The question addressed here is which pressure gives ZrO2 (P4_2/nmc) a bulk modulus of 291.90 GPa, with a tolerance of 5.00 GPa. The answer is obtained from PBEsol calculations in VASP 6.6.1. Runs can be carried out at 0, 5, 10, 15 and 20 GPa only.

At 0 GPa, the starting point, the calculation returns 190.52 GPa. With the first run placed at the limit of the range and its value below the target, the choice of direction is fixed. The workflow proceeds to 10 GPa, for which the result is 241.71 GPa.

On a linear estimate from the last two runs, the target lies near 19.8 GPa. The closest setting available is 20 GPa, and the result there is 288.62 GPa. The deviation from 291.90 GPa is within the tolerance. The search is therefore complete after three runs.